### Screening crystals of three elements for a target effective electron mass

Which of 11 crystals of three elements has an effective electron mass of 0.571 mₑ, within 0.030 mₑ? To find out, we calculate the effective electron mass for one candidate after another with PBEsol in the unnamed plane-wave code. Below is the band gap of every candidate as obtained in earlier calculations.

| candidate | structure | band gap (eV) |
|---|---|---|
| Mg3AsP | P-42m | 0.78 |
| Si3CO8 | P1 | 5.80 |
| Y2Ti2O7 | Fd-3m | 2.86 |
| Li7NbO6 | R3 | 3.82 |
| MgBe7C4 | P-43m | 0.89 |
| HfSnO4 | Pmma | 2.89 |
| MgGeO3 | R-3 | 3.92 |
| Ga6PN5 | Cm | 0.45 |
| SrTiO3 | I4/mcm | 1.97 |
| LuTaO4 | Pmn2_1 | 4.35 |
| SiSn6O8 | F-43m | 1.31 |

Among crystals of three elements, a larger band gap has mostly gone together with a larger effective electron mass in earlier results. We use this to choose the next candidate.

The first candidate is Li7NbO6, and its effective electron mass comes out as 2.490 mₑ.

The target lies below this value. The next crystal should have a smaller band gap, and Ga6PN5, at 0.45 eV, is chosen. Its result is 0.194 mₑ.

A linear estimate based on the last two results points to a band gap of about 1.00 eV. Among the candidates still open, MgBe7C4 (0.89 eV) is nearest, giving 0.291 mₑ.

The linear estimate from the last two results is a band gap of about 2.16 eV, so we take SrTiO3, whose band gap of 1.97 eV is nearest among those left. It gives 0.588 mₑ.

That matches the target of 0.571 mₑ closely enough, and this crystal is the one the search was after.